### Screening crystals of space group Fm-3m that contain chlorine for a specified transverse speed of sound

Out of 11 crystals of space group Fm-3m that contain chlorine, the search looks for one with a transverse speed of sound of 1.520 km/s ± 0.020 km/s. Each candidate is calculated in turn with r2SCAN in VASP 6.6.1. The candidates and their known mean atomic mass are as follows.

| candidate | mean atomic mass (u) |
|---|---|
| CsGaCl3 | 62 |
| Rb2TiCl6 | 48 |
| Cs2SnCl6 | 66 |
| Rb2PtCl6 | 64 |
| Rb2SnCl6 | 56 |
| Rb2PbCl6 | 66 |
| Cs2ReCl6 | 74 |
| K2SnCl6 | 46 |
| Cs2PtCl6 | 75 |
| Rb2ZrCl6 | 53 |
| K2PtCl6 | 54 |

For crystals of space group Fm-3m that contain chlorine, earlier results indicate that mean atomic mass and transverse speed of sound mostly move in opposite directions. Candidates with a higher mean atomic mass are therefore expected to have a lower transverse speed of sound. The first calculation, for K2SnCl6, yields 1.787 km/s. To bring the result down, a crystal with a higher mean atomic mass is chosen, namely CsGaCl3 at 62 u, and it yields 1.801 km/s. Contrary to the tendency assumed, CsGaCl3 gives a result further from the target. Other factors besides the mean atomic mass evidently play a part. As the result exceeds the target, the next candidate should have a higher mean atomic mass. Cs2PtCl6, with 75 u, yields 1.331 km/s. Too low, so the search moves to a lower mean atomic mass. Rb2PtCl6, with 64 u, gives 1.532 km/s. The search therefore ends with this crystal, having required four runs in total.